**Finding the pressure that gives ZnSiN2 (R3m) its wanted volume per atom**

At which pressure does the volume per atom of ZnSiN2 (R3m) reach 10.043 Å³, within 0.020 Å³? Calculations with PBE+D3(BJ) in Quantum ESPRESSO answer this. Only the settings 0, 3, 6 and 9 GPa are available for a run, and the search stays within them.

At 0 GPa, the first calculation yields 10.487 Å³. The current result is too high. Since pressure lowers the volume per atom, the next run moves to 6 GPa, which gives 10.169 Å³. A linear estimate from the last two runs puts the target near 8.4 GPa. We run the nearest available setting, 9 GPa, and obtain 10.029 Å³. That is close enough to the target of 10.043 Å³, and the search ends here.